Among 11 crystals of three elements, I searched for one with a band gap of 4.06 eV, to within 0.08 eV, calculating candidates one by one with PBE in GPAW. Before these calculations I relaxed the structures with PBEsol. Below are the candidates with their known mean atomic mass.

```
candidate  structure  mean atomic mass (u)
Al7BN8          P3m1                  19.5
WSiGe         Pmc2_1                  94.9
AlIn2Sb3       P-3m1                 103.7
MnCdTe2           Cm                 105.6
SrTiO3        I4/mcm                  36.7
HfSi3O8         P2/m                  32.6
GaIn3Te4       I-42m                 115.6
Al2AsP         P-4m2                  40.0
Si3GeC2         Imm2                  30.2
InBP2           P3m1                  46.9
InAgS2         I-42d                  71.7
```

Earlier results for crystals of three elements show that those with a higher mean atomic mass mostly have a smaller band gap. I use this to guide the choice.

Starting with InBP2, I obtain a band gap of 0.00 eV. The value falls short, so the next candidate is Al7BN8, with the lower mean atomic mass of 19.5 u. I get 4.07 eV. So this is the one, found after two runs.